Which of 11 films that contain gallium has a band gap of 0.272 eV, within 0.040 eV? To answer this, the band gap is calculated for one candidate at a time with PBEsol in VASP 6.6.1.

Previous calculations give the mean nearest-neighbour distance for each of the candidates. These values are set out in the table that follows.

| candidate | crystal structure | film | mean nearest-neighbour distance (Å) |
|---|---|---|---|
| AlGaPN(11-20) | – | 8 Å, N at the surface | 2.03 |
| AlGaSbAs(11-20) | R3m | 6.3 Å | 2.50 |
| AlGaCo2(110) | P4/mmm | 4.0 Å | 2.45 |
| AlGaCu2O4(10-10) | P-3m1 | 7.6 Å | 1.86 |
| Al3Ga2As3P2(010) | Cm | 5.9 Å | 2.38 |
| Al2GaAs2P(100) | Imm2 | 5.9 Å | 2.40 |
| ZrGaCo2(110) | Heusler | 4.2 Å | 2.40 |
| GaIn4AsP4(010) | Cm | 8.2 Å | 2.46 |
| Ga2InSb3(100) | Imm2 | 6.6 Å | 2.68 |
| Al3Ga2As2P3(010) | Cm | 5.9 Å | 2.36 |
| AlGaRu2(110) | P4/mmm | 4.2 Å | 2.57 |

Among films that contain gallium, a larger mean nearest-neighbour distance has mostly gone with a smaller band gap in earlier results, and the choice of candidates is guided by this.

The first calculation, for AlGaRu2(110), yields 0.000 eV. That falls short, so the next candidate is ZrGaCo2(110), with a smaller mean nearest-neighbour distance of 2.40 Å. The calculation gives 0.000 eV. The value is too low. A crystal with a smaller mean nearest-neighbour distance is taken next, Al3Ga2As2P3(010) (2.36 Å), and gives 0.296 eV. This is the crystal sought, as its value is close enough to 0.272 eV.